Step by step: matching a target density among crystals that contain aluminium

Here we search among 13 crystals that contain aluminium for a density of 7.22 g/cm³. A result within 0.20 g/cm³ counts as a match. We calculate the candidates one after another with PBEsol in VASP.

We already know the mean atomic mass of every candidate. It is shown in the table below.

```
candidate,structure,mean atomic mass (u)
ScAl2As3,P1,53.95
Al3Au,I4/mmm,69.48
AlNi,CsCl type,42.84
ScAl3,Cu3Au type,31.48
Sc5Al11N16,P1,23.30
Al7GaN8,P3m1,23.17
AlRu,rock salt,64.03
AlNi,Cmmm,42.84
Cr2AlC,P6_3/mmc,35.75
TiAl3,I4mm,32.20
ScAl2N3,Cmc2_1,23.49
AlFe3B,Pm-3m,41.07
CsK2AlF6,Fm-3m,35.21
```

When we choose among the candidates, a pattern from earlier results helps. In crystals that contain aluminium, those with a higher mean atomic mass mostly also have a higher density.

We begin the search with AlNi (CsCl type). The result is 6.06 g/cm³.

Too low. So the next pick has a higher mean atomic mass. ScAl2As3, with 53.95 u, gives 4.82 g/cm³.

The result for ScAl2As3 moved away from the target, against the rule of thumb. So the mean atomic mass is not all that matters here. We continue the search. Since the value is too low, a crystal with a higher mean atomic mass is chosen next. This is Al3Au, with 69.48 u, and it gives 7.13 g/cm³.

This lies close enough to 7.22 g/cm³, so the search ends with this crystal after three runs.